The shear strain between [110] and [001] is sought at which the band gap of MgO (rock salt) comes to 4.65 eV, to within 0.01 eV. Runs use PBEsol with VASP. The answer is limited to the computed settings, which are 0, +1.8, +3.6 and +5.4 %.

First run: +1.8 %, giving 4.58 eV.

Since the result falls short of the target and a single run cannot show the direction, +3.6 % is tried next. The result is 4.50 eV.

Drawing a straight line through the last two runs puts the target near +0.2 %. The closest available setting is 0 %, which gives 4.65 eV.

This is within the tolerance of the target, and the search ends after three runs.